Target: a density of 4.59 g/cm³, within 0.10 g/cm³, among 10 crystals that contain scandium. Each candidate is calculated separately with AM05 in SIESTA.

For all candidates the mean atomic mass is available in advance, as listed below.

\begin{tabular}{lr}
\hline
candidate & mean atomic mass (u) \\
\hline
Li2ScRhO4 (P-3m1) & 28 \\
ScGaN2 (P3m1) & 36 \\
YScAl2O6 (R3) & 28 \\
ScCuS2 (I-42d) & 43 \\
YSc2InN4 (I4/mmm) & 44 \\
NaSc2HgTe4 (P4/mmm) & 103 \\
Sc2AlInN4 (Cm) & 36 \\
Sc4CuAu3 (Im-3m) & 104 \\
ScAlN2 (P3m1) & 25 \\
LaY2ScO6 (R3) & 46 \\
\hline
\end{tabular}

The selection uses a trend seen in earlier results for crystals that contain scandium: a higher mean atomic mass mostly comes with a higher density. Starting with NaSc2HgTe4 gives 6.34 g/cm³. The result is too high. LaY2ScO6, with a lower mean atomic mass of 46 u, follows and gives 5.41 g/cm³. Above target, so the next choice is ScGaN2, with a lower mean atomic mass of 36 u. It yields 4.59 g/cm³. This meets the target within the tolerance, and the search among the crystals ends here.